**The shear modulus of crystals of four elements and the search for a prescribed value**

One of 10 crystals of four elements with a shear modulus of 23.1 GPa, within a tolerance of 2.0 GPa, is sought. The candidates are calculated in turn with PET-OMat-S+D3(BJ), using UPET. For each candidate, the mean nearest-neighbour distance has already been calculated. The values are given below.

| candidate | mean nearest-neighbour distance (Å) |
|---|---|
| AlInBiAs (R3m) | 2.578 |
| Mg3Zn5Te2Se6 (P1) | 2.501 |
| Ti2GaPt2Sb (I-42d) | 2.574 |
| MgZnCd2Te4 (P3m1) | 2.740 |
| Sc5AlGaN7 (Cm) | 2.157 |
| Al3CuP2Se2 (P-4m2) | 2.366 |
| Al2InAsP2 (I-4m2) | 2.417 |
| LaYV2O8 (I-4m2) | 1.845 |
| LiInBi8Te14 (P2/m) | 3.047 |
| Cs4SnPb3Br12 (Im-3m) | 3.185 |

The choice is guided by a trend seen in earlier results for crystals of four elements: among them, a larger mean nearest-neighbour distance mostly goes with a lower shear modulus.

A value of 13.0 GPa results for MgZnCd2Te4, the first candidate. Since the value falls short of the target, a candidate with a smaller mean nearest-neighbour distance is chosen, namely Ti2GaPt2Sb (2.574 Å). The calculation yields 56.5 GPa. From a straight line through the two most recent results, a mean nearest-neighbour distance of about 2.701 Å is expected to meet the target. The next candidate is AlInBiAs, whose mean nearest-neighbour distance of 2.578 Å comes closest, and the result is 23.4 GPa. Since this value lies within the tolerance, the crystal is identified as the one that was sought, three runs having been made in all.